Problem: find a crystal among 10 crystals that contain vanadium with a degree of spin polarisation near the Fermi level of 39 %, within 2 %. Method: calculate the degree of spin polarisation near the Fermi level with PBEsol in the unnamed plane-wave code, candidate by candidate.

From earlier calculations we know the volume per atom of each candidate. These values are collected below.

| candidate | structure | volume per atom (Å³) |
|---|---|---|
| LiVSe2 | R-3m | 17.8 |
| VPb2AsO6 | P4/mmm | 11.8 |
| VPb2SbO6 | P4/mmm | 12.7 |
| V2O3 | R-3c | 9.4 |
| Ca2TiVO6 | P4/mmm | 11.0 |
| Ca2HfVO6 | P4/mmm | 12.2 |
| Ba2VAsO6 | Amm2 | 16.3 |
| VPb2BiO6 | P4/mmm | 14.0 |
| Ba2VSbO6 | Pm | 17.5 |
| TiV3O6 | R3 | 9.7 |

Earlier results for crystals that contain vanadium show that those with a larger volume per atom mostly have a higher degree of spin polarisation near the Fermi level. This guides the choice.

For the first candidate, LiVSe2, the calculation gives 100 %. Since the value is too high, we choose VPb2AsO6, whose volume per atom is smaller, at 11.8 Å³. Its result is 63 %. This is too high, so the next candidate should have a smaller volume per atom: V2O3, with 9.4 Å³. It gives 12 %. From a straight line through the two latest results, we expect the target near a volume per atom of 10.7 Å³. The nearest remaining candidate is Ca2TiVO6, with 11.0 Å³, which gives 39 %. This is the crystal we were looking for, so the search ends here.